For Rb (bcc), the share of Rb replaced by W is sought at which the volume per atom equals 42.0 Å³ within a tolerance of 4.0 Å³. The calculations are done with PBEsol in Quantum ESPRESSO 7.5. Runs are possible at 0, 25, 50, 75 and 100 %, and at no intermediate or other setting.

The initial calculation at 0 % yields 86.2 Å³. The first run, at the extreme setting, gave a value that was too high, which leaves only one direction open. The run at 50 % comes next and yields 23.5 Å³. A linear estimate from the last two results places the target at about 35 %. The closest setting available, 25 %, gives 40.3 Å³. This result is acceptable within the tolerance, which ends the search.